In this protocol the strain along [001] under uniaxial stress is varied until the volume per atom of HfTa3 (Cmmm), calculated with CHGNet 0.3.0 in the chgnet package, matches 19.197 Å³ within 0.008 Å³. Runs are available at -3, -1.5, 0, +1.5 and +3 % and at no other setting.

We begin at 0 %, where the calculation yields 19.273 Å³. As the current result is too high and stretching a crystal usually gives it more volume, the search continues on the side this indicates, with −1.5 %. That run gives 19.236 Å³. A straight line through the last two runs reaches the target at about −3.1 %. The nearest available setting is −3 %, and there the calculation gives 19.195 Å³. With this value inside the tolerance, the search is complete after three runs.